The task: find, among 13 crystals of three elements, a crystal whose density is 5.54 g/cm³ within 0.30 g/cm³. We run MACE-MPA-0 in MACE, one candidate at a time.

Listed below is the known mean atomic mass for each of the candidates.

```
candidate          mean atomic mass (u)
HfWN2 (P-3m1)                     97.59
BaHfS3 (I4/mcm)                   82.40
TiPt4Si3 (Pm)                    114.06
EuNi2As2 (I4/mmm)                 83.84
Na4RhO4 (I4/m)                    28.76
CaMg4Zr (P-6m2)                   38.09
In5BN6 (R3)                       55.75
NiMoGe (I4mm)                     75.76
TaNb3As4 (Cm)                     94.92
BaZrO3 (Imma)                     55.31
TaVO5 (P2_1/m)                    44.56
Al2GaAs3 (Imm2)                   58.08
NiCu2Hg (P4/mmm)                  96.59
```

The choice follows a trend seen for crystals of three elements. Earlier results show that a higher mean atomic mass mostly comes with a higher density.

For NiCu2Hg, the first candidate, the density is 11.52 g/cm³.

Since that is too high, we choose In5BN6, with a lower mean atomic mass of 55.75 u, and obtain 6.73 g/cm³.

From the last two results, a straight line gives a mean atomic mass of about 45.60 u. Closest among the rest is TaVO5 at 44.56 u, which gives 5.53 g/cm³.

The search stops with this crystal, since it is the one we were looking for.